The search is for a crystal among 16 crystals of space group C2/m whose density is 6.5 g/cm³, within 0.4 g/cm³. Candidates are calculated one at a time with PBEsol in VASP.

The candidates and their known mean atomic masses are as follows.

| candidate | mean atomic mass (u) |
|---|---|
| Al5InN6 | 27.8 |
| Sr4MnCuO6 | 47.1 |
| Al5Si | 27.2 |
| Ti5TaC6 | 41.0 |
| Al5Cu3Ag2 | 54.1 |
| AlPb | 117.1 |
| MgH4Cl2O2 | 14.6 |
| HfTi2N3 | 52.7 |
| Si6GeSnO16 | 25.7 |
| Sr2CN2Cl2 | 40.9 |
| NiCu | 61.1 |
| Ag2Au3Sn | 154.2 |
| Sc2AlAg3O6 | 44.7 |
| Hf3GeO8 | 61.3 |
| In2AgAu3 | 154.7 |
| ZrHfSi4 | 63.7 |

Since earlier results for crystals of space group C2/m mostly pair a higher mean atomic mass with a higher density, the candidates are chosen accordingly. First, Al5InN6 is calculated. Its density comes out as 5.1 g/cm³. Since the value is too low, Sc2AlAg3O6 is chosen next for its higher mean atomic mass of 44.7 u. It yields 5.9 g/cm³. A straight line through the last two results puts the target at a mean atomic mass of about 57.4 u. Among the crystals left, Al5Cu3Ag2 comes nearest, with 54.1 u, and it gives 6.0 g/cm³. A linear estimate from the last two results places the target near a mean atomic mass of 101.1 u. The closest remaining candidate is AlPb, at 117.1 u, which yields 8.1 g/cm³. A straight line through the last two results suggests a mean atomic mass near 69.1 u. ZrHfSi4, at 63.7 u, is the nearest remaining candidate and yields 6.6 g/cm³. The value matches 6.5 g/cm³ within the tolerance, so this is the crystal sought.